# Matching a target density within a set of crystals that contain antimony

The task is to find, among 14 crystals that contain antimony, a crystal with a density of 5.621 g/cm³, within 0.200 g/cm³. Each candidate is calculated in turn with AM05 in VASP 6.6.1. We already have the mean atomic mass for all candidates, as listed below.

```
candidate     structure  mean atomic mass (u)
GaSb          rock salt                 95.74
AlGa4Sb5          I-4m2                 91.47
Mg3Sb2            P-3m1                 63.29
Ga2In4Sb3As3       P3m1                 99.06
GeSb2Te4          I-4m2                118.08
GaIn2Sb3           Imm2                110.77
Ga3Sb2P            Imm2                 80.61
PtSb          NiAs type                158.42
Al5Sb4As             Cm                 69.69
SrSiSb               R3                 79.16
InPb2SbO6        P4/mmm                 74.70
Nb2SbC         P6_3/mmc                 79.90
Al4SbP3           P-43m                 40.33
Al3InSb2AsP          Cm                 68.15
```

In earlier results for crystals that contain antimony, mean atomic mass and density mostly rise together: a higher mean atomic mass tends to mean a higher density.

We start with Al4SbP3, whose density comes out as 2.974 g/cm³. That is too low, so the next candidate should have a higher mean atomic mass: Al5Sb4As, with 69.69 u. It gives 4.110 g/cm³. A linear estimate from the last two results points to a mean atomic mass near 108.74 u. Among those left, GaIn2Sb3 is closest with 110.77 u, and its result is 5.602 g/cm³. The search stops at GaIn2Sb3, which gives 5.602 g/cm³ and so meets the target. It took three runs.